Which of 11 crystals of space group C2/m has a maximum zone-centre phonon frequency without LO shift of 745.63 cm⁻¹, within 40.00 cm⁻¹? The maximum zone-centre phonon frequency without LO shift is calculated with r2SCAN+D3(BJ) in the unnamed plane-wave code, one candidate at a time. The mean nearest-neighbour distance of each candidate is known from earlier calculations and is listed below.

```
candidate  mean nearest-neighbour distance (Å)
BiCl                                     2.831
CaMgH4O4                                 1.210
Y2Si2O7                                  1.737
GaSe                                     2.436
KSn2BiO6                                 2.078
BiI                                      3.080
TaBr3O                                   2.340
As2S3                                    2.313
Si3CO8                                   1.648
BiBr                                     2.940
Sc2Se3                                   2.626
```

For crystals of space group C2/m, earlier results suggest that a larger mean nearest-neighbour distance usually comes with a lower maximum zone-centre phonon frequency without LO shift, so the choice follows that trend. The search begins with BiCl, and the result is 226.86 cm⁻¹. The result is below the target. The next candidate should have a smaller mean nearest-neighbour distance, and Sc2Se3 (mean nearest-neighbour distance 2.626 Å) gives 306.39 cm⁻¹. A straight line through the last two results puts the target at a mean nearest-neighbour distance of about 1.494 Å. Of the remaining candidates, Si3CO8 comes nearest (1.648 Å) and gives 1004.99 cm⁻¹. A linear estimate places the target near a mean nearest-neighbour distance of 2.011 Å. The next candidate is KSn2BiO6 (2.078 Å), the closest of those remaining, with a result of 743.43 cm⁻¹. Since this value is within the tolerance of the target, the crystal is the one sought, found after four runs.